Screening crystals of space group Imm2 for a target maximum zone-centre phonon frequency without LO shift

The aim is to identify which of 8 crystals of space group Imm2 has a maximum zone-centre phonon frequency without LO shift of 333.2 cm⁻¹, within 9.0 cm⁻¹. The maximum zone-centre phonon frequency without LO shift is calculated for one candidate at a time, using PET-OMAD-S+D3(BJ) in UPET.

Earlier calculations provide the bulk modulus for every candidate, as summarised in the following table.

```
candidate   bulk modulus (GPa)
In5As2P3                 64.91
GaB2Sb2As                93.32
Zn5TeSeS3                72.56
Al3In2As5                66.36
Al2In5As6N               70.14
Al4GaP5                  86.94
YScInN3                 184.56
Mg5Te2Se2S               45.62
```

The selection of candidates is guided by earlier results for crystals of space group Imm2, in which a higher bulk modulus mostly goes with a higher maximum zone-centre phonon frequency without LO shift.

The first calculation is carried out for GaB2Sb2As and yields a maximum zone-centre phonon frequency without LO shift of 631.5 cm⁻¹. Being above the target, this result points to a crystal with a lower bulk modulus. Mg5Te2Se2S, whose bulk modulus is 45.62 GPa, gives 336.0 cm⁻¹. The value agrees with the target of 333.2 cm⁻¹ within the tolerance, so this crystal is the one being looked for.